Here the search runs over crystals, not settings: 11 crystals of two elements, each calculated in turn with PBE in VASP, until one has a mean nearest-neighbour distance of 2.50 Å within 0.03 Å. We already have the mean atomic mass for all of them, as listed below.

| candidate | mean atomic mass (u) |
|---|---|
| VW4 (Fmmm) | 157.3 |
| Si7C (I-42m) | 26.1 |
| GaHg3 (P6_3/mmc) | 167.9 |
| Pt2Ge3 (P-3m1) | 121.6 |
| RuRe (WC type) | 143.6 |
| Al3Co (P4_2/mnm) | 35.0 |
| CoAu (P4/mmm) | 128.0 |
| InTe (Pnnm) | 121.2 |
| Ga2Au (P4/mmm) | 112.1 |
| In2Ag (R-3m) | 112.5 |
| SnSb (WC type) | 120.2 |

For crystals of two elements, earlier results suggest that the mean nearest-neighbour distance is mostly larger when the mean atomic mass is higher. We let this guide the search. Starting with Al3Co, we get a mean nearest-neighbour distance of 2.36 Å. Since the value is too low, the next candidate has a higher mean atomic mass: In2Ag with 112.5 u, giving 3.08 Å. That is too high, so the next crystal should have a lower mean atomic mass: Ga2Au, with 112.1 u. It gives 2.62 Å. After three runs, we stop. The results and the search rule point to a mean atomic mass between 35.0 u and 112.1 u for the wanted crystal. No candidate left untried has a value there. The nearest we found was 2.62 Å, for Ga2Au.